## Looking through crystals that contain gallium for a given minimum direct gap

The goal is a minimum direct gap of 2.0 eV, with a tolerance of 0.2 eV, among 9 crystals that contain gallium. We work through them one by one with PBEsol calculations in VASP. We took the structures as relaxed with LDA and then ran the calculations on them.

The mean atomic mass of every candidate is known in advance, so here it is.

| candidate | structure | mean atomic mass (u) |
|---|---|---|
| Al3GaO6 | R3 | 24.67 |
| La2ScGaO6 | R-3 | 48.85 |
| GaN | NiAs type | 41.87 |
| GaN | rock salt | 41.87 |
| AlGaAg2Te4 | I-4 | 102.86 |
| AlGa2N3 | P3m1 | 34.74 |
| AlGa2Sb3 | P3m1 | 88.62 |
| GaInN2 | P3m1 | 53.14 |
| Ga2InAs3 | Imm2 | 79.84 |

So for crystals that contain gallium, the earlier results suggest a rule: when the mean atomic mass is higher, the minimum direct gap is mostly smaller. We use that to pick candidates.

For the first run we take AlGa2N3 and get 2.5 eV. Too high. We go to a higher mean atomic mass and take GaN (NiAs type), whose mean atomic mass is 41.87 u. That gives 2.0 eV. That is within the tolerance, so this crystal is the one we were looking for, found after two runs.